Which of 10 films with (100) faces has a work function of 3.88 eV within 0.05 eV? Candidates are calculated one after the other with PBE in GPAW.

Values of mean nearest-neighbour distance for each candidate, from earlier calculations, are listed below.

| candidate | crystal structure | film | mean nearest-neighbour distance (Å) |
|---|---|---|---|
| Hf3Ge2(100) | P4/mbm | 10.8 Å | 2.7205 |
| VO2(100) | rutile | 6.9 Å | 1.8455 |
| Ga2SnPb(100) | – | 11 Å, Pb at the surface | 3.0508 |
| TiW(100) | P2_1/m | 8.2 Å | 2.6440 |
| Nb2GeSe(100) | Imm2 | 6.9 Å | 2.5697 |
| AlSb(100) | I-4m2 | 13.7 Å | 2.7975 |
| LuZrSb(100) | I4/mmm | 8.5 Å | 3.0455 |
| CrFeBP(100) | Pmn2_1 | 3.4 Å | 2.0560 |
| Zn3Ge(100) | I4/mmm | 6.0 Å | 2.7481 |
| Li3In(100) | I4/mmm | 6.3 Å | 2.8660 |

In earlier results for films with (100) faces, mean nearest-neighbour distance and work function mostly change in opposite directions. Candidates are chosen accordingly.

1. The search starts with Zn3Ge(100), which gives 4.44 eV.
2. Since the value is above the target, Ga2SnPb(100) is chosen next for its larger mean nearest-neighbour distance of 3.0508 Å. It yields 3.91 eV.

With this result the target of 3.88 eV is met. This is the crystal sought.